Finding the pressure that gives MgCu4Sn (F-43m) a chosen volume per atom

Using VASP with PBE, runs at several values of the pressure are made until the volume per atom of MgCu4Sn (F-43m) is within 0.08 Å³ of 14.26 Å³. Runs are available only at the following settings: 0, 4, 8 and 16 GPa.

The first run, at 0 GPa, gives 14.83 Å³.

Going to 4 GPa is the natural next step, because the value is too high and pressure lowers the volume per atom. The run at 4 GPa gives 14.30 Å³. That is within the tolerance of the target, so the search ends after two runs in total.